Target: a mean nearest-neighbour distance of 2.517 Å for Ti6Si2B (P-62m), within 0.001 Å. Setting: biaxial strain in the (0001) plane. Method: PBE in VASP. The available settings are limited to 0, +1, +2 and +3 %.

The search opens with a run at 0 %. The result is 2.503 Å. The current value is too low. It is known that stretching a crystal usually moves its atoms apart, so +2 % is the sensible next setting. It gives 2.517 Å. Close enough to 2.517 Å, so no further runs are needed.